### The share of Fe replaced by Pd at which Fe2CoNi (P-6m2) reaches the target lattice parameter c

This search looks for the share of Fe replaced by Pd at which the lattice parameter c of Fe2CoNi (P-6m2) equals 8.468 Å, with a tolerance of 0.009 Å. The calculations are done with PBE in VASP 6.6.1. No setting other than 0, 33.3, 50, 83.3 and 100 % is available for a run.

The first run, at 33.3 %, gives 8.313 Å. The result lies below the target. To learn which way to move, a second run is made at 50 %. It gives 8.394 Å. The value moved toward the target without reaching it, so the search continues to 100 %. There the result is 8.491 Å. A straight line through the last two runs reaches the target at about 88 %. The nearest available setting is 83.3 %, which gives 8.448 Å. The target of 8.468 Å falls between the results of the neighbouring settings 83.3 % and 100 %. Both results lie outside the tolerance, so no setting is found. Of the two, 83.3 % comes closest, with 8.448 Å. Interpolating linearly gives about 91 %.

The following table summarises each run in turn, from first to last.

| share replaced (%) | c (Å) |
|---|---|
| 33.3 | 8.313 |
| 50 | 8.394 |
| 100 | 8.491 |
| 83.3 | 8.448 |